Finding the biaxial strain in the (010) plane that gives ZrSnPb2O6 (Pmm2) the wanted minimum direct gap

The minimum direct gap of ZrSnPb2O6 (Pmm2) depends on the biaxial strain in the (010) plane. Target: 2.21 eV, tolerance 0.02 eV. Each run is a PBEsol calculation in VASP. Results can be obtained only for 0, +1.2, +2.4 and +3.6 %.

First run, at 0 %: 2.38 eV. Too high on the first run, which used an end setting. The remaining settings all lie on one side. Next: +1.2 %. Result: 2.25 eV.

Moving the right way, but not yet there. Next run: +3.6 %. It gives 2.06 eV. The target lies between the results at +1.2 % and +3.6 %. Next is +2.4 %, between them. It gives 2.14 eV. No setting meets the tolerance. The target 2.21 eV lies between the results for +1.2 % and +2.4 %, two neighbouring settings. Neither is close enough. The nearest is +1.2 %, with 2.25 eV. A straight line between the two results reaches the target at about +1.6 %.